The aim here is to find the pressure for which NbW (CsCl type) has a density of states near the Fermi level of 0.591 states/eV per atom, to within 0.004 states/eV per atom. Calculations were carried out with Quantum ESPRESSO 7.5 at the PBE level. Runs are available at 0, 4, 8 and 16 GPa and at no other settings.

The first run, at 16 GPa, gives 0.529 states/eV per atom.

An undershoot at the very first run, which used the outermost setting, leaves a single direction open. Moving one step in that direction, to 8 GPa, gives 0.569 states/eV per atom.

The last two values, joined by a straight line, point to about 3.6 GPa. Since 4 GPa is the closest available setting, it was used next and gives 0.593 states/eV per atom.

As this falls within the tolerance, the search stops, having taken three runs in total.